Finding the biaxial strain in the (10-10) plane that gives NaSnP (P6_3mc) a target minimum direct gap

The task was to determine at which biaxial strain in the (10-10) plane NaSnP (P6_3mc) has a minimum direct gap of 0.960 eV to within 0.007 eV. I answered it with PBE runs in the unnamed plane-wave code. In this setup, runs are possible only at 0, +1, +2 and +3 %.

The first run, at 0 %, gave 1.004 eV.

Because the first result was too high at the extreme setting, only one side of the range is left to search. I took +1 % next and obtained 0.963 eV.

The result lies within the tolerance of the target, so no further runs are needed.